**Identifying which of the crystals that contain lithium meets a set Debye temperature**

Calculations with PBEsol in VASP 6.6.1 were run on one candidate at a time to find which of 11 crystals that contain lithium had a Debye temperature of 385 K, within 30 K. For each candidate, volume per atom was available from earlier calculations and is shown here.

\begin{tabular}{lr}
\hline
candidate & volume per atom (Å³) \\
\hline
Li2S (antifluorite) & 15.068 \\
KLiS (P6\_3/mmc) & 22.221 \\
LiBiTeSe (Pmn2\_1) & 26.797 \\
NaLiAl2O4 (C2/m) & 8.866 \\
CaLiH3 (cubic perovskite) & 9.160 \\
LiBr (wurtzite) & 24.505 \\
BaSrLi2P2 (Imm2) & 23.172 \\
NaLi2Y3S6 (C2/m) & 20.497 \\
LiGaAu (half-Heusler) & 18.071 \\
NaLi3H4 (Pm-3m) & 9.584 \\
Na3LiF4 (Pm-3m) & 11.513 \\
\hline
\end{tabular}

Candidates were picked using a trend seen in earlier results for crystals that contain lithium, where those with a larger volume per atom mostly showed a lower Debye temperature.

For the first candidate, LiBiTeSe, the calculated Debye temperature was 167 K.

The result was below the target, so the next candidate had a smaller volume per atom. This was KLiS (22.221 Å³), which gave 385 K.

This crystal met the tolerance, and the search ended with it. In total, two runs were made.